Calculations with PBE in CP2K locate the biaxial strain in the (111) plane at which the strain normal to the plane of WO3 (ReO3 type) comes to −1.800 %, accepting a deviation of 0.200 %. We compute this quantity only at -1.6, -0.8, +0.8 and +1.6 %.

At +0.8 %, the calculation yields −0.903 %. Because a crystal that is stretched in a plane usually gets thinner across it and the present value is too high, we choose +1.6 % as the next setting. It gives −1.798 %. We reach the target at +1.6 %, where the calculation gives −1.798 %.